We determine the strain along [001] under uniaxial stress at which the density of Ca2Ni6P5 (I4/mmm) reaches 5.50 g/cm³ to within 0.01 g/cm³, using MACE-MPA-0 calculations in MACE 0.3.16. The search is restricted to the discrete settings -3, -1.5, 0, +1.5 and +3 %.

A first run is performed at 0 % and gives 5.43 g/cm³. The present value is too low. Because stretching a crystal usually lowers its density, the appropriate next setting is -1.5 %, and this yields 5.47 g/cm³. A straight line through the last two runs reaches the target at approximately -2.6 %. The nearest available setting, -3 %, gives 5.50 g/cm³. The result agrees with 5.50 g/cm³ to within the tolerance, so the search ends here, after three runs in total.